At which pressure does the lattice parameter c of Zn2TeS (P3m1) reach 6.656 Å, within 0.003 Å? This is answered with Stillinger-Weber calculations in LAMMPS. Runs are available only at 0, 0.5, 1 and 1.5 GPa.

Starting at 0 GPa, the calculation gives 6.692 Å.

Current result: too high. Because pressure usually shortens the lattice parameters, the search moves to 1 GPa. Result: 6.655 Å.

This meets the target. Result: 1 GPa, 6.655 Å, after two runs.